Tuning the mean nearest-neighbour distance of HfMoSi2C4 (P3m1) through the biaxial strain in the (0001) plane

The goal is to find the biaxial strain in the (0001) plane at which the mean nearest-neighbour distance of HfMoSi2C4 (P3m1) comes to 1.939 Å, give or take 0.001 Å. The tool for this is PET-OMat-S, run in UPET. Runs were possible at a fixed set of values, namely -3, -2, -1 and 0 %.

The search begins at −1 %, which gives 1.947 Å. So far the value is too high. Physics tells us that stretching a crystal usually moves its atoms apart. That points the search toward −3 %. The run there gives 1.939 Å. This meets the target closely enough, and the search ends.